**A search for a target minimum direct gap of GeSe2 (I-42d) by adjusting the biaxial strain in the (110) plane**

Calculations with r2SCAN+D3(BJ)-ATM in the unnamed code are used to find the biaxial strain in the (110) plane at which GeSe2 (I-42d) has a minimum direct gap of 2.19 eV, to within 0.01 eV. The calculations used crystal structures that had been relaxed beforehand with r2SCAN. The choice is limited to -3, -1.5, 0, +1.5 and +3 %, because runs were possible only at these settings.

We start at 0 %, which gives 2.24 eV.

Too high so far, and with only one run the direction is not known. A second run at -1.5 % gives 2.26 eV.

The last two runs give a linear estimate of about +3.8 %. The nearest setting to this is +3 %, where the result is 2.19 eV.

The run at +3 % gives 2.19 eV, which meets the target of 2.19 eV. In total, three runs were needed.